Search over pressure for the lattice parameter c of NbPb2BiO6 (P4/mmm)

Target for NbPb2BiO6 (P4/mmm): lattice parameter c of 8.336 Å, tolerance 0.006 Å. The setting varied is pressure. Calculations use r2SCAN in VASP. The grid of settings is fixed at 0, 2, 4 and 6 GPa, so every run has to use one of these.

First run at 0 GPa gives 8.455 Å. Current result: too high. Because pressure usually shortens the lattice parameters, 4 GPa is the setting to try next. The run gives 8.375 Å. A straight line through the last two runs reaches the target near 5.9 GPa. Nearest available setting 6 GPa gives 8.340 Å. The target is met within tolerance after three runs. No further runs.